This search looks for the pressure at which Ga2InP3 (R3) has a mean nearest-neighbour distance of 2.399 Å, within 0.002 Å. Each run uses PBEsol in GPAW. Runs are available only at 0, 1.5, 3 and 4.5 GPa.

Starting at 3 GPa, the calculation gives 2.371 Å. The last result was too low. The next setting was chosen on the side indicated by a known effect. That effect is that pressure usually brings the atoms closer together. With 1.5 GPa, the value is 2.385 Å.

A straight line through the last two results meets the target near 0.0 GPa. The run at 0 GPa gives 2.399 Å. The target of 2.399 Å is reached within the tolerance. The search ends here after three runs.